The aim is to identify which of 12 crystals that contain gallium has a band gap of 1.5 eV, within 0.1 eV. The band gap is calculated for one candidate at a time, using rSCAN in GPAW. All calculations were performed on structures that had been relaxed beforehand with PBE.

The mean atomic mass is already known for each candidate and is listed in the following table.

```
candidate    structure  mean atomic mass (u)
AlGa2As3          Imm2                 65.20
BaMgGa4           Pmmm                 73.42
GaInN2            R-3m                 53.14
Al2GaN3           P3m1                 27.62
AlGa4InAs6        C222                 72.52
GaInCu2O4        P-3m1                 46.95
GaCuAsCl    I2_12_12_1                 60.91
YGa6InN8         P-42m                 45.88
Ga2InAs3         I-4m2                 79.84
AlGaSbAs          Pmm2                 73.35
GaIn2As3            Cc                 87.35
Al5GaP6             Cm                 32.54
```

Among crystals that contain gallium, a higher mean atomic mass has mostly been found together with a smaller band gap in earlier results, and the search is directed accordingly.

Starting with AlGa2As3, the result obtained is 1.1 eV. Since the result falls short of the target, the next candidate should have a lower mean atomic mass. GaCuAsCl, at 60.91 u, is selected and yields 0.5 eV. Contrary to expectation, the result for GaCuAsCl is further from the target. The mean atomic mass alone does not account for the behaviour, and the search continues. Being below the target, this result points to a crystal with a lower mean atomic mass. YGa6InN8, whose mean atomic mass is 45.88 u, gives 1.6 eV. The calculation for YGa6InN8 yields 1.6 eV, which is within the tolerance. This concludes the search after three runs.